## Tuning the volume per atom of TaNbN2 (C2) through the strain along [100] under uniaxial stress

The question was which strain along [100] under uniaxial stress brings the volume per atom of TaNbN2 (C2) to 10.96 Å³, give or take 0.01 Å³. I answered it with PET-OMat-S runs in UPET 0.3.1. Keep in mind that the settings are limited to -3.6, -2.4, -1.2 and 0 %.

I began with a run at −2.4 %. It came out at 10.91 Å³. The value so far is too low. We know that stretching a crystal usually gives it more volume. So I tried −1.2 % next. It gives 10.97 Å³. This lies within the tolerance of the target. The search took two runs. Between the runs, an interpolation puts exactly 10.96 Å³ near −1.40 %.